The aim was to find the share of Pb replaced by Sb for which MnCo2Pb (Heusler) has a volume per atom of 13.575 Å³, to a tolerance of 0.030 Å³. Calculations were carried out with SevenNet-0 in SevenNet 0.13.0. Runs are available at 0, 25, 50, 75 and 100 % and at no other settings.

An initial calculation at 0 % returned 14.244 Å³. An extreme setting was used for the first run, and its value exceeded the target. The remaining candidates therefore all lay to one side of it. Moving to 50 % gave 13.816 Å³. From a linear estimate through the last two runs, the target should be reached at roughly 78 %. At 75 %, the closest accessible setting, the value was 13.698 Å³. As the shift was in the right sense but too small, the search continued to 100 %, where the value was 13.556 Å³. The result is within the tolerance, and no further runs were needed. In total the search took four runs.

A complete record of these runs, given in the order in which they were performed, appears in the table below.

| share replaced (%) | volume per atom (Å³) |
|---|---|
| 0 | 14.244 |
| 50 | 13.816 |
| 75 | 13.698 |
| 100 | 13.556 |